The aim was to find the biaxial strain in the (0001) plane at which the density of YScAlN3 (P3m1) reached 4.745 g/cm³, within 0.006 g/cm³. Calculations with MACE-MPA-0 in MACE 0.3.16 were used. Runs were possible only at 0, +0.5, +1 and +1.5 %.

Run 1 was made at 0 % and gave 4.859 g/cm³. The last value came out too high. As stretching a crystal usually lowers its density, the appropriate side was clear, and +1 % produced 4.784 g/cm³. The last two results, joined by a straight line, pointed to about +1.52 %. The nearest setting was +1.5 %, which gave 4.748 g/cm³. That met the target of 4.745 g/cm³ within the tolerance, which closed the search.